# Screening crystals of two elements for a chosen band gap

Goal: among 14 crystals of two elements, find one whose band gap is 8.3 eV within 0.4 eV. Calculations use TASK in VASP, one crystal at a time. All crystal structures had been relaxed with HSE06+D3 before these calculations. The table lists the known mean atomic mass of every candidate.

| candidate | structure | mean atomic mass (u) |
|---|---|---|
| PbF4 | C2/c | 56.64 |
| Te2C | Pbcn | 89.07 |
| CO2 | Cmce | 14.67 |
| Te2C | rutile | 89.07 |
| CF4 | C2/c | 17.60 |
| PtS2 | CdI2 type | 86.40 |
| SiF4 | C2/c | 20.82 |
| SnF4 | C2/c | 38.94 |
| SO2 | Aea2 | 21.35 |
| SnSe2 | CdI2 type | 92.22 |
| N2O | Pnma | 14.67 |
| GeF4 | C2/c | 29.72 |
| SnS2 | P6_3mc | 60.94 |
| MoS2 | R3m | 53.36 |

For crystals of two elements, those with a higher mean atomic mass mostly have a smaller band gap. We use this to choose the next candidate.

First candidate: PtS2, with 1.1 eV. Since the result is too low, the next candidate has a lower mean atomic mass: SnF4, at 38.94 u, giving 4.6 eV. Below target. CO2 has a lower mean atomic mass, 14.67 u, and gives 9.2 eV. A line through the last two points suggests a mean atomic mass of roughly 19.42 u. Among those left, SiF4 is closest at 20.82 u and gives 11.8 eV. For SiF4, the value moved away from the target. The mean atomic mass does not explain everything, so we keep searching. Since the result is too high, the next candidate has a higher mean atomic mass: GeF4, at 29.72 u, giving 8.5 eV. That matches 8.3 eV. The search ends after five runs.